**Setting the volume per atom of SrAu2 (P6/mmm) by varying the biaxial strain in the (0001) plane**

The aim is the biaxial strain in the (0001) plane at which SrAu2 (P6/mmm) has a volume per atom of 26.16 Å³, to within 0.01 Å³. Calculations use PBE in GPAW. Runs are restricted to -1.5, -1, -0.5 and 0 %, and the search is confined to these settings.

A first run at -0.5 % yields 26.24 Å³.

It is known that stretching a crystal usually gives it more volume. Because the current value is too high, the next run used -1.5 % and obtained 26.10 Å³.

The last two runs, joined by a straight line, point to about -1.07 %. At -1 %, the nearest available setting, the result is 26.15 Å³.

This is within the tolerance. The search is complete after three runs.